Searching crystals that contain oxygen for a target Young's modulus

Goal: find which of 10 crystals that contain oxygen comes to a Young's modulus of 255 GPa, within 7 GPa. I ran MACE-MPA-0+D3(BJ) in MACE 0.3.16, one candidate after another.

For each candidate, the formation energy from earlier calculations is as follows.

<table>
<tr><th>candidate</th><th>structure</th><th>formation energy (eV/atom)</th></tr>
<tr><td>HfTiGe2O8</td><td>I-4</td><td>−2.64</td></tr>
<tr><td>LaTi2AgO6</td><td>P4/mmm</td><td>−2.93</td></tr>
<tr><td>CaZn3O4</td><td>Pmm2</td><td>−1.91</td></tr>
<tr><td>ZrGeO4</td><td>P-42_1m</td><td>−2.62</td></tr>
<tr><td>ZnPb3O4</td><td>P4mm</td><td>−1.23</td></tr>
<tr><td>ScZnInO4</td><td>R3m</td><td>−2.38</td></tr>
<tr><td>BaSr2Hf3O9</td><td>P-3m1</td><td>−3.62</td></tr>
<tr><td>PbGeO3</td><td>R32</td><td>−1.42</td></tr>
<tr><td>TeSe3O12</td><td>P-1</td><td>−0.49</td></tr>
<tr><td>MgZn2CdO4</td><td>Pm</td><td>−1.77</td></tr>
</table>

Among crystals that contain oxygen, a higher formation energy has mostly gone with a lower Young's modulus in earlier results, so I let that guide which candidate to try.

I began with PbGeO3 and got 110 GPa.

To bring the value up I chose BaSr2Hf3O9, with a lower formation energy (−3.62 eV/atom). It gives 250 GPa.

This is the crystal I was looking for, so the search ends here.